### Screening crystals of space group Pm for a chosen density of states near the Fermi level

This section records a search among 14 crystals of space group Pm for one with a density of states near the Fermi level of 0.89 states/eV per atom, within 0.02 states/eV per atom. Each candidate was calculated in turn with rev-vdW-DF2 in CP2K. The table below lists the mean nearest-neighbour distance of each candidate, taken from earlier calculations.

```
candidate	mean nearest-neighbour distance (Å)
ZrHfTaSi	2.691
NbWS4	2.426
NbInSe2S2	2.533
CoNiPt2Si4	2.330
Si3Ge4C	2.212
ZrSnSe2S2	2.594
HfTi3Si2Ge2	2.556
Pt3IrSi2Ge2	2.446
TiSnSe2S2	2.525
ZrHfPdSi	2.646
NbPtTe2Se2	2.645
ReSnTe2Se2	2.639
HfTa3Si2Ge2	2.561
ZrPtAs2Br2	2.644
```

I relied on a trend seen in earlier results for crystals of space group Pm: where the mean nearest-neighbour distance is larger, the density of states near the Fermi level is mostly higher as well.

I started with Pt3IrSi2Ge2, which gives 0.28 states/eV per atom. That is too low, so I turned next to a crystal with a larger mean nearest-neighbour distance: ZrHfTaSi, whose mean nearest-neighbour distance is 2.691 Å. It gives 0.90 states/eV per atom. This is the crystal sought, with a value that matches 0.89 states/eV per atom within the tolerance.